# Crystals that contain silicon with a chosen minimum optical phonon frequency

Question: which of 12 crystals that contain silicon has a minimum optical phonon frequency of 110.47 cm⁻¹, within 5.00 cm⁻¹? The minimum optical phonon frequency is calculated with PBEsol in VASP, one candidate at a time.

The table lists the bulk modulus of each candidate. The values come from earlier calculations.

| candidate | bulk modulus (GPa) |
|---|---|
| SiGe2 (Imm2) | 77.10 |
| LaSi (Pnma) | 73.75 |
| TiNb2Si2 (P4/mbm) | 193.65 |
| TiSi (Pnma) | 155.90 |
| Si4GeSn (I-4m2) | 77.45 |
| TaSi2 (P6_222) | 197.74 |
| TaIrSi (half-Heusler) | 229.92 |
| Si5Ge (Imm2) | 89.57 |
| ScCu2Si2 (I4/mmm) | 133.54 |
| Si5Pb (P3m1) | 72.50 |
| Si3N4 (I-43d) | 261.05 |
| WMoSi4 (P2) | 228.68 |

Earlier data on crystals that contain silicon help here. Those with a higher bulk modulus tend to have a higher minimum optical phonon frequency. So the bulk modulus points to the next candidate. TiSi is calculated first. It gives 170.83 cm⁻¹. The last result is too high. So a crystal with a lower bulk modulus is next: Si4GeSn, with 77.45 GPa. It gives 75.88 cm⁻¹. Linear estimate from the last two results: a bulk modulus of about 106.03 GPa. The nearest remaining candidate is Si5Ge (89.57 GPa). Result: 112.03 cm⁻¹. This crystal matches the target 110.47 cm⁻¹. The search stops after three runs.